The question here is at which biaxial strain in the (001) plane the maximum zone-centre phonon frequency without LO shift of SiO2 (rutile) reaches 943.0 cm⁻¹, to within 2.0 cm⁻¹. We answer it with PBEsol calculations in VASP. Any answer must be taken from the settings that can actually be run, which are -0.8, 0, +0.8 and +1.6 %.

A first calculation at 0 % yields 925.9 cm⁻¹. Too low, then, and with one run there is no telling which direction helps. A run at +0.8 % follows and yields 910.0 cm⁻¹. The linear estimate based on the last two results is about -0.86 %, so the next run is at -0.8 %, the nearest available setting. It gives 942.5 cm⁻¹. The result lies within the tolerance, which ends the search after three runs.